Out of 9 crystals that contain zinc, which one has a formation energy of −0.7856 eV/atom, to within 0.0600 eV/atom? I calculated the candidates one by one with r2SCAN in the unnamed code.

The mean nearest-neighbour distance values below come from earlier calculations, one for each candidate.

| candidate | structure | mean nearest-neighbour distance (Å) |
|---|---|---|
| Cu2ZnSnSe4 | I-42m | 2.44 |
| HfZn4SiO8 | I-4 | 1.83 |
| Zn3PbS4 | P3m1 | 2.39 |
| SrZnOsO4 | I4mm | 1.98 |
| Zr2TiZn | P4/mmm | 2.94 |
| TiZnTeC | R3m | 2.13 |
| ZnCdGe2O6 | R3 | 1.92 |
| BaZn2P2 | I4/mmm | 2.65 |
| Zn2SeS | I-42d | 2.37 |

To choose the next candidate, it helps that for crystals that contain zinc a larger mean nearest-neighbour distance has mostly gone with a higher formation energy in earlier results. Starting with HfZn4SiO8, the calculated formation energy is −2.2771 eV/atom. Since the result is too low, I moved to a crystal with a larger mean nearest-neighbour distance, namely Cu2ZnSnSe4 (2.44 Å), which gives −0.4708 eV/atom. The linear estimate from the last two results is a mean nearest-neighbour distance of roughly 2.33 Å. Zn2SeS, with 2.37 Å, is the closest of those left, and its result is −0.9170 eV/atom. A straight line through the last two results puts the target at a mean nearest-neighbour distance of about 2.39 Å. Of the remaining candidates, Zn3PbS4 is closest, at 2.39 Å, and it gives −0.8130 eV/atom. This crystal matches the target within tolerance, which ends the search.